Tuning the effective electron mass of BaO (NiAs type) by pressure

For BaO (NiAs type), which pressure gives an effective electron mass of 0.463 mₑ within 0.004 mₑ? Calculations with PBEsol in VASP decide. Runs can be made only at 0, 4, 8, 12 and 16 GPa.

The first run is at 0 GPa and gives 0.530 mₑ. Since the first run already sat at an end of the range and came out too high, every remaining candidate lies on one side of it. Next: 8 GPa. Result: 0.481 mₑ. Estimate (straight line, last two runs): 10.9 GPa. Available setting closest to it: 12 GPa, with 0.463 mₑ. This is close enough to the target, and the search ends here after three runs.

Table of runs, in the order performed:

| pressure (GPa) | electron mass (mₑ) |
|---|---|
| 0 | 0.530 |
| 8 | 0.481 |
| 12 | 0.463 |